Using UPET with PET-OMAD-S, we looked for the biaxial strain in its plane at which ZrTiSe4 (single layer) attains a mean nearest-neighbour distance of 2.5703 Å, accepting results within 0.0008 Å. Runs are available at -1, 0, +1 and +2 % and at no other settings.

Beginning at 0 %, we find 2.5756 Å. The value so far is too high. Since stretching a crystal usually moves its atoms apart, the next run moved to −1 %, which gave 2.5703 Å. The result falls within the tolerance, so this setting is the one we keep.